Finding the strain along [0001] under uniaxial stress that gives AlGa3O6 (R3) a chosen birefringence

We look for the strain along [0001] under uniaxial stress that brings the birefringence of AlGa3O6 (R3) to -0.015 within 0.001, using PBEsol in VASP. Only -0.75, 0, +0.75 and +1.5 % are available as settings for the runs.

The first run, at 0 %, gives -0.027.

The value is too low. A single run cannot show the direction, so a second run at +1.5 % follows and gives -0.014. That is close enough to the target -0.015, and the search ends. It takes two runs in total.